## A prescribed Fermi velocity for LiNiO2 (R-3m) and the biaxial strain in the (0001) plane required to reach it

The following question is considered: at which biaxial strain in the (0001) plane is a Fermi velocity of 1.73 ×10⁵ m/s obtained for LiNiO2 (R-3m), within 0.01 ×10⁵ m/s? It is answered by calculations with PBEsol in CP2K. The settings open to calculation are restricted to -1.6, -0.8, 0, +0.8 and +1.6 %.

The search is begun at 0 %, where 1.69 ×10⁵ m/s is obtained. This falls short of the target, but one run alone does not reveal how the value responds to the setting. A second run at -1.6 % gives 1.77 ×10⁵ m/s. A linear estimate from the last two runs places the target at about -0.80 %. The run is therefore made at -0.8 %, the nearest available setting, and yields 1.73 ×10⁵ m/s. The tolerance is thereby met, and no further runs are needed.

For reference, the runs are summarised below in the sequence in which they were made.

```
strain (%)  mean Fermi velocity (×10⁵ m/s)
0                                     1.69
-1.6                                  1.77
-0.8                                  1.73
```